Tuning the maximum zone-centre phonon frequency without LO shift of Cs2O (R-3m) by biaxial strain in the (0001) plane

Target: maximum zone-centre phonon frequency without LO shift of Cs2O (R-3m) equal to 305.19 cm⁻¹, within 0.90 cm⁻¹. The biaxial strain in the (0001) plane needed is found from PBEsol calculations in VASP. Calculations can be carried out at -2.25, -1.5, -0.75 and 0 % and at no other settings.

Run 1, at -1.5 %: 299.29 cm⁻¹.

Too low, but one run does not show which way to go. At -2.25 %, 305.70 cm⁻¹ is obtained.

The value is within the tolerance, and the search was stopped here, after two runs.